### Search for the biaxial strain in the (100) plane that yields a specified effective electron mass in LaYNb2O8 (P2)

The aim is to identify the biaxial strain in the (100) plane for which the effective electron mass of LaYNb2O8 (P2) equals 1.88 mₑ to within 0.01 mₑ. This is addressed by calculations with SIESTA 5.4.2 at the PBEsol level. The geometries were not relaxed in these calculations but had been optimized earlier with r2SCAN. Only the settings -0.75, 0, +0.75 and +1.5 % could be sampled in the runs.

Starting at 0 %, the calculation yields 1.76 mₑ. A second run is required because the first value lies below the target and a single point does not indicate the direction. At +1.5 %, 1.88 mₑ is obtained. Since the deviation from 1.88 mₑ is within the tolerance, this setting was accepted and the search was terminated after two runs.